## Effect of strain along [001] under uniaxial stress on the mean nearest-neighbour distance of CsSrH3 (cubic perovskite), with a target value in view

Using PET-OMat-S in UPET, I look for the strain along [001] under uniaxial stress at which CsSrH3 (cubic perovskite) reaches a mean nearest-neighbour distance of 2.6343 Å, within 0.0008 Å. I can run calculations only at the following settings: -1, 0, +1 and +2 %.

Starting at 0 %, I get 2.6460 Å.

Result so far: too high. It is known that stretching a crystal usually moves its atoms apart, which points to -1 %. That run gives 2.6346 Å.

The value is close enough to 2.6343 Å, so I end the search after two runs.